Which of these 12 crystals that contain phosphorus has a density of 7.771 g/cm³, within 0.200 g/cm³? We'll check them one by one, using PW91 in VASP.

The table lists the mean atomic mass for each candidate. We have those numbers already.

| candidate | mean atomic mass (u) |
|---|---|
| Ni6AsP2 (P-6) | 54.34 |
| AlTlAsP (Pmm2) | 84.31 |
| AlGa3SbP3 (Pmm2) | 56.35 |
| LaRu2P2 (I4/mmm) | 80.60 |
| Na2Re2AsP (P4mm) | 87.38 |
| HfMoPC (P3m1) | 79.36 |
| V6PN2 (P312) | 40.52 |
| GaP (zinc blende) | 50.35 |
| Al2AsP (P-4m2) | 39.96 |
| Ni2P (P-62m) | 49.45 |
| WP (rock salt) | 107.41 |
| Ga4Sb2AsP (Cm) | 78.54 |

Earlier results on crystals that contain phosphorus tell us something. Mean atomic masses and densities mostly rise together there. A higher mean atomic mass points to a higher density. That guides the search. Start with WP. It comes out at 11.589 g/cm³. Too high. So next we want a lower mean atomic mass. That's Ga4Sb2AsP, at 78.54 u. It gives 5.040 g/cm³. Linear estimate: a mean atomic mass of about 90.58 u. Closest remaining: Na2Re2AsP, at 87.38 u. Value: 7.634 g/cm³. That matches 7.771 g/cm³. This is the one. It took three runs.